At which strain along [100] under uniaxial stress does the mean nearest-neighbour distance of MoSiGe (P2_1/m) reach 2.5565 Å, within 0.0008 Å? Calculations with PBE in GPAW 26.7.0 answer this. Only the settings 0, +1, +2 and +3 % are available for calculation.

A first calculation at 0 % yields 2.5517 Å. So far the result is too low, and physics points the way: stretching a crystal usually moves its atoms apart. The search therefore tries +2 % and obtains 2.5622 Å. A straight line through the last two runs reaches the target at about +0.9 %. The nearest available setting is +1 %, and it gives 2.5569 Å. The value falls inside the tolerance around the target, which ends the search after three runs.